The task is to find which of 9 crystals of three elements reaches a minimum direct gap of 0.708 eV ±0.090 eV. Candidates are run one by one with HSE03 in VASP. All structures had been relaxed with PBE+D3(BJ) before these runs. Candidates and their known mean atomic mass:

\begin{tabular}{lrr}
\hline
candidate & structure & mean atomic mass (u) \\
\hline
ZnSn2O3 & P2\_1/m & 58.47 \\
YTaCl8 & P2 & 55.35 \\
CuAuBr2 & P-4m2 & 105.08 \\
NbBiBr8 & C2/m & 94.11 \\
LiCuBr2 & P-4m2 & 57.57 \\
WMoSe4 & P-6m2 & 99.28 \\
Sb2TeSe2 & R-3m & 105.81 \\
Sn4Se3S5 & P3m1 & 72.67 \\
HfTiS4 & P-3m1 & 59.10 \\
\hline
\end{tabular}

Among crystals of three elements, those with a higher mean atomic mass have mostly had a smaller minimum direct gap in earlier results. That guides which candidate to try.

1. Starting with Sn4Se3S5: 1.217 eV.
2. Above the target. A higher mean atomic mass is tried with NbBiBr8 (94.11 u), which gives 0.680 eV.

0.680 eV for NbBiBr8 is close enough to 0.708 eV. That took two runs.